A crystal of required formation energy, sought among crystals that contain sodium

Which of 12 crystals that contain sodium has a formation energy of -0.586 eV/atom, within 0.100 eV/atom? The formation energy is calculated for one candidate at a time with PBE in SIESTA 5.4.2.

The volume per atom of each candidate is known from earlier calculations and is listed below.

| candidate | volume per atom (Å³) |
|---|---|
| Na3TaNb2O9 (P-3m1) | 12.603 |
| NaAlMo2O8 (P2) | 11.245 |
| NaLiO (half-Heusler) | 11.972 |
| Na2ZnSiO4 (Pc) | 12.979 |
| NaAg2 (cubic Laves) | 21.822 |
| NaLaZr2O6 (I-42m) | 13.865 |
| Na2PdH2 (I4/mmm) | 14.722 |
| Na2Sn2O3 (R-3m) | 19.256 |
| Na6LiCuS4 (C2/m) | 23.136 |
| NaHF2 (R-3m) | 12.526 |
| Na6TeC (P-6m2) | 26.004 |
| Na2HCl (P4/mbm) | 19.003 |

Among crystals that contain sodium, a larger volume per atom has mostly gone with a higher formation energy in earlier results, and the choice is guided by this.

NaLaZr2O6 is taken first. Its formation energy is -3.234 eV/atom. The result falls short of the target. The next candidate is therefore Na6TeC, whose volume per atom is larger at 26.004 Å³, and it yields 0.153 eV/atom. From the last two results, a linear estimate suggests a volume per atom of about 23.355 Å³. The remaining candidate nearest to this is Na6LiCuS4 (23.136 Å³), giving -1.019 eV/atom. The volume per atom of the wanted crystal should lie between 23.136 Å³ and 26.004 Å³, on the evidence of the results so far and the rule behind the search. No untried candidate is to be found there, so the search stopped after three runs. The nearest result was -1.019 eV/atom, for Na6LiCuS4.